Which of 10 crystals of three elements has a formation energy of −1.34 eV/atom, within 0.05 eV/atom? To find out, we calculate the formation energy with r2SCAN in VASP for one candidate after another. For each candidate, the mean nearest-neighbour distance from earlier calculations is as follows.

```json
[
  {"candidate": "NaAuAs", "structure": "P6_3/mmc", "mean nearest-neighbour distance (Å)": 2.74},
  {"candidate": "YAl5N6", "structure": "P4/mmm", "mean nearest-neighbour distance (Å)": 1.97},
  {"candidate": "Cd7Se3S4", "structure": "R3m", "mean nearest-neighbour distance (Å)": 2.58},
  {"candidate": "Si7GeSn4", "structure": "Cm", "mean nearest-neighbour distance (Å)": 2.46},
  {"candidate": "Cs4Sn3S3", "structure": "Fmm2", "mean nearest-neighbour distance (Å)": 2.96},
  {"candidate": "Cu2PdSn", "structure": "P2_1/m", "mean nearest-neighbour distance (Å)": 2.62},
  {"candidate": "NbVN2", "structure": "Pmm2", "mean nearest-neighbour distance (Å)": 2.13},
  {"candidate": "CsCuS2", "structure": "Cmcm", "mean nearest-neighbour distance (Å)": 2.53},
  {"candidate": "RuSbO3", "structure": "R3c", "mean nearest-neighbour distance (Å)": 2.08},
  {"candidate": "Nb4CN3", "structure": "Pm-3m", "mean nearest-neighbour distance (Å)": 2.21}
]
```

In earlier results for crystals of three elements, the formation energy was mostly higher when the mean nearest-neighbour distance was larger. The next candidate is chosen with this in mind. The first candidate is Cu2PdSn, whose formation energy comes out at −0.18 eV/atom. Since the result exceeds the target, the next choice is YAl5N6, whose mean nearest-neighbour distance of 1.97 Å is smaller. It yields −1.33 eV/atom. So this is the crystal that was looked for, and no further candidates need to be checked.